The longitudinal speed of sound of crystals that contain indium and the selection of a candidate

Which of 12 crystals that contain indium has a longitudinal speed of sound of 7.21 km/s, within 0.10 km/s, is settled here by calculating the candidates one after another with MACE-MPA-0 in MACE 0.3.16. Already known for all candidates, the mean atomic mass is collected in the table below.

| candidate | mean atomic mass (u) |
|---|---|
| In5BN6 (R3) | 55.75 |
| InCuIr4O8 (F-43m) | 76.80 |
| In6AsP2N3 (P3m1) | 72.32 |
| In2Fe3Mo3 (R-3m) | 85.63 |
| AlIn3SbAs3 (R3m) | 89.75 |
| In2Au2SnSb (P-4m2) | 144.01 |
| AlGaInSb3 (P3m1) | 96.13 |
| AlGaIn6Te7S (Cm) | 106.93 |
| AlGa2In2As5 (Cm) | 77.07 |
| In4As3P (Pm) | 89.38 |
| Y6ScInN8 (P2/m) | 50.33 |
| Ga2In2SbP3 (Cmm2) | 72.97 |

Within crystals that contain indium, earlier results show that the longitudinal speed of sound is mostly lower where the mean atomic mass is higher. This tendency guides the selection. A first calculation for In6AsP2N3 yields 4.43 km/s. With the value too low, Y6ScInN8 follows, having a lower mean atomic mass of 50.33 u. It gives 7.15 km/s. With this result inside the tolerance, the search among crystals ends after two runs.